# Choosing the share of N replaced by C at which HfN (rock salt) attains a required Young's modulus

For HfN (rock salt), which share of N replaced by C gives a Young's modulus of 271.7 GPa, within 8.0 GPa? We answer this with calculations in SevenNet 0.13.0, using SevenNet-0. Calculations can be run only at the following settings: 0, 25, 50, 75 and 100 %.

At 75 %, the starting point, the result is 363.2 GPa. That is too high, and one run does not show which way to go, so a second run is made at 100 %. It gives 380.6 GPa. The last step led away from the target, so we change direction and run at 25 %. The result is 291.4 GPa. A linear estimate from the last two runs puts the target at roughly 8 %. We therefore run at 0 %, the closest available setting, and obtain 251.8 GPa. The search ends without a setting that fits. Between 0 % and 25 %, which sit next to each other among the available settings, the results bracket 271.7 GPa but both miss the tolerance. The nearer one is 25 %, giving 291.4 GPa, and a straight-line estimate places the target at about 13 %.